# Matching a wanted formation energy within crystals of space group P3m1 that contain nitrogen

We seek a crystal among 16 crystals of space group P3m1 that contain nitrogen with a formation energy of -1.3699 eV/atom, within 0.0600 eV/atom. The formation energy is computed for one candidate at a time. The calculations use PBEsol in VASP 6.6.1.

The volume per atom of every candidate is known from earlier calculations. It is shown below.

```
candidate   volume per atom (Å³)
LaAlInN3                    12.8
YAlIn2N4                    14.8
Ga5BAs2N4                   13.4
AlIn2As2N                   21.9
TaNb2VN4                    10.1
HfTaN2                      13.6
ZrTaNb4N6                   10.7
Ga5BSb2N4                   15.0
ZrTiWN3                     10.3
ZrZnN2                      12.1
HfTi3Nb2N6                  10.1
InPN2                       14.3
AlB2N3                       7.4
Ga2SbAsN2                   17.1
ScIn2N3                     15.1
ScInB4N6                     8.5
```

The choice rests on earlier results for crystals of space group P3m1 that contain nitrogen. There, a larger volume per atom mostly comes with a higher formation energy.

1. First candidate: AlIn2As2N, with a formation energy of -0.0583 eV/atom.
2. Too high. The next candidate needs a smaller volume per atom. We take HfTaN2, at 13.6 Å³. The result is -1.1192 eV/atom.
3. Draw a straight line through the last two points. It meets the target near a volume per atom of 11.6 Å³. ZrZnN2 is closest, at 12.1 Å³, and yields -1.0533 eV/atom.
4. This result of ZrZnN2 runs against the guide. So the volume per atom is not the only thing that counts. We go on with the search. Since the value is too high, we choose TaNb2VN4, which has a smaller volume per atom of 10.1 Å³. The calculation yields -1.3357 eV/atom.

The result meets -1.3699 eV/atom. So this crystal is the answer.